For BaCd2P2 (P-3m1), the question was at which biaxial strain in the (11-20) plane its strain normal to the plane would equal 2.0 %, within 0.2 %. It was answered with PBEsol calculations run in CP2K. No runs were possible at settings other than -3, -1.5, +1.5 and +3 %.

The starting point was +1.5 %, where the value came out as -0.9 %.

The last value was too low. The next setting, -1.5 %, was taken from the side indicated by the fact that a crystal that is stretched in a plane usually gets thinner across it, and the run gave 0.9 %.

The straight line through the two latest points met the target at about -3.3 %. At -3 %, the nearest available setting, the result was 1.9 %.

The target of 2.0 % was reached at -3 %, with 1.9 %, after three runs.